Goal: among 11 films that contain germanium, one with an ionisation energy of 5.23 eV, within 0.06 eV. The ionisation energy is calculated per candidate with MS2 in VASP 6.6.1. The geometries used here come from earlier relaxations with PBEsol.

Earlier calculations give the band gap for every candidate. These values are collected in the following table.

```
candidate          crystal structure                    film  band gap (eV)
Si3Ge2Sn(010)                   Imm2         8.1 Å, H-capped           1.23
GePbSeS(010)                  Pmn2_1                  11.5 Å           0.77
CdGeAs2(110)                   I-42d                   6.3 Å           0.42
GePb4Te4Se(11-20)                R3m                   8.8 Å           0.82
SiGeO4(010)                     Cmmm                  12.3 Å           2.64
Ge15As2N18(0001)                   –  8 Å, As at the surface           1.22
Ge3N4(0001)                        –   8 Å, N at the surface           0.99
Ge15P2N18(0001)                    –   8 Å, P at the surface           1.29
MgGeN2(11-20)                   P3m1                   9.6 Å           0.98
Ge15Sb2N18(0001)                   –  8 Å, Sb at the surface           0.84
Ge2SiN4(010)                  P2_1/m                   7.6 Å           1.17
```

Earlier results for films that contain germanium show that those with a larger band gap mostly have a higher ionisation energy. This guides the choice of the next candidate.

The first candidate is GePb4Te4Se(11-20). Its ionisation energy comes out as 4.77 eV.

We need a higher value and therefore a larger band gap. The next candidate, Ge3N4(0001) (0.99 eV), yields 6.12 eV.

A straight line through the last two results puts the target at a band gap of about 0.88 eV. Of those left, Ge15Sb2N18(0001) comes nearest (0.84 eV), and it gives 5.28 eV.

The search ends with this crystal, which meets the target after three runs.